Task: find the biaxial strain in the (111) plane at which the band gap of CdTe (zinc blende) reaches 1.058 eV, within 0.009 eV. Each trial is an r2SCAN calculation in VASP. For this exercise, the available settings are limited to -1, 0, +1 and +2 %.

Starting at 0 %, the result is 1.156 eV. Next, to find out which way to move from a value that is too high, we run at +2 %: 0.970 eV. Taking a straight line through the last two points, the target falls at about +1.1 %. Running at the nearest setting, +1 %, gives 1.058 eV. The target of 1.058 eV is now met within the tolerance, and the search is complete.